### Tuning the mean nearest-neighbour distance of HfTi3Si4 (Pmmm) by pressure

This search determines the pressure that brings the mean nearest-neighbour distance of HfTi3Si4 (Pmmm) to 2.6531 Å, within 0.0008 Å. Calculations use PET-OMat-S and are performed in UPET. Runs are available only at the following settings: 0, 2.5, 5 and 7.5 GPa.

Starting at 0 GPa, the result is 2.6639 Å.

The current result is too high. It is known that pressure usually brings the atoms closer together. Accordingly, 5 GPa is chosen next. Result: 2.6533 Å.

This value lies within the tolerance around the target of 2.6531 Å, so the search stops here.